## Adjusting strain along [100] under uniaxial stress to reach a target minimum direct gap in Sr2ScTaO6 (Pmm2)

At which strain along [100] under uniaxial stress does the minimum direct gap of Sr2ScTaO6 (Pmm2) reach 1.65 eV, within 0.01 eV? Calculations with PBE in CP2K answer the question. Calculations are available only at 0, +0.5, +1 and +1.5 %.

The calculation at 0 %, the first in the series, gives 1.71 eV.
At the first setting, which lies at the edge of the range, the value was too high. The search continues on the only side left, with +1 %, and the result is 1.65 eV.
Since the value is now within the tolerance, no further runs are needed. The search took two runs in all.